To determine the pressure at which AgCl (rock salt) attains a density of 5.542 g/cm³, within 0.020 g/cm³, a series of PET-OMat-S calculations was carried out in UPET. Calculations are available only at 0, 1, 2 and 4 GPa, so the search is confined to these settings.

The first calculation, at 0 GPa, gives 5.412 g/cm³. It is known that pressure raises the density. As the result so far was too low, the search continued with 2 GPa, yielding 5.641 g/cm³. A straight line through the last two results reaches the target at about 1.1 GPa. The nearest available setting is 1 GPa, which gives 5.534 g/cm³. This lies within the tolerance, and the search ended there.

The runs described above are listed in the following table in the order in which they were carried out.

| pressure (GPa) | density (g/cm³) |
|---|---|
| 0 | 5.412 |
| 2 | 5.641 |
| 1 | 5.534 |